Here is the question. At which strain along [0001] under uniaxial stress does the band gap of GaIn3TeSe3 (P3m1) reach 1.00 eV, within 0.01 eV? We answer it with HSE06@PBE calculations in GPAW 26.7.0. One point on the geometry. The structures come from an earlier relaxation with PBE+D3(BJ). The catch is that runs exist for -2, -1, 0, +1 and +2 % and for nothing in between.

The search begins at 0 %, which gives 0.93 eV.

This falls short. One run cannot show the direction, so we check +2 %. It gives 1.07 eV.

From a straight line through the last two runs, the target sits at roughly +1.0 %. Running at +1 %, the closest option, gives 1.00 eV.

That is close enough to the target. The search took three runs.